Share of Ni replaced by Ir required for a target lattice parameter c in Ni3PdSi4 (Pm)

Which share of Ni replaced by Ir brings the lattice parameter c of Ni3PdSi4 (Pm) to 6.13 Å, within 0.02 Å? PBEsol calculations in the unnamed code are made at several settings to find out. The available settings are limited to 0, 16.7, 50, 83.3 and 100 %.

The run at 83.3 % comes first and gives 6.08 Å. The value is below the target. To find the direction, a second run is made at 50 %, giving 5.99 Å. That step led away from the target, so the search turns to 100 % and obtains 6.14 Å. This is within the tolerance. The search ends after three runs. By interpolation, the value of exactly 6.13 Å corresponds to about 97.2 %.